## Finding a crystal with a specified minimum direct gap among films with (001) faces

The goal is a crystal with a minimum direct gap of 4.52 eV, within 0.10 eV. The candidates are 10 films with (001) faces. We compute them one after another with r2SCAN+D3(BJ)-ATM in the unnamed code.

Earlier calculations give the mean nearest-neighbour distance of each candidate, as listed below.

<table>
<tr><th>candidate</th><th>crystal structure</th><th>film</th><th>mean nearest-neighbour distance (Å)</th></tr>
<tr><td>ThGeO4(001)</td><td>I4_1/a</td><td>14.3 Å</td><td>1.8636</td></tr>
<tr><td>SiGeN2O(001)</td><td>P2_1</td><td>4.8 Å</td><td>1.6953</td></tr>
<tr><td>ScN(001)</td><td>rock salt</td><td>11.3 Å</td><td>2.1966</td></tr>
<tr><td>ScVO4(001)</td><td>I4_1/a</td><td>10.6 Å</td><td>1.7843</td></tr>
<tr><td>Mg4Zn3O7(001)</td><td>C2/m</td><td>13.4 Å</td><td>2.0409</td></tr>
<tr><td>Zr5Si5S4O16(001)</td><td>–</td><td>13 Å, S at the surface</td><td>1.7907</td></tr>
<tr><td>LaBiO4(001)</td><td>C2/c</td><td>4.1 Å</td><td>2.1459</td></tr>
<tr><td>CaSO4(001)</td><td>Cmcm</td><td>10.5 Å</td><td>1.6163</td></tr>
<tr><td>Zr5Si5Se4O16(001)</td><td>–</td><td>13 Å, Se at the surface</td><td>1.8099</td></tr>
<tr><td>ZrSiO4(001)</td><td>–</td><td>13 Å, O at the surface</td><td>1.7282</td></tr>
</table>

The choice of candidates follows a trend in earlier results for films with (001) faces. There, a larger mean nearest-neighbour distance mostly comes with a smaller minimum direct gap.

Mg4Zn3O7(001) is calculated first. The result is 2.91 eV.

This falls short of the target. The next candidate has a smaller mean nearest-neighbour distance. We choose ThGeO4(001), with 1.8636 Å, which yields 4.55 eV.

With this result inside the tolerance, the search identifies this crystal and stops.